### Finding the biaxial strain in the (001) plane at which Ba2YNbO6 (Fm-3m) reaches a target volume per atom

Goal: find the biaxial strain in the (001) plane that gives Ba2YNbO6 (Fm-3m) a volume per atom of 15.51 Å³, to within 0.03 Å³. Method: r2SCAN in VASP 6.6.1. Runs are possible only at 0, +0.8, +1.6 and +2.4 %.

At 0 %, the first run gives 15.13 Å³.
The value so far is too low. Since stretching a crystal usually gives it more volume, the next setting is +1.6 %. It gives 15.50 Å³.
The tolerance is met, and no further run is needed.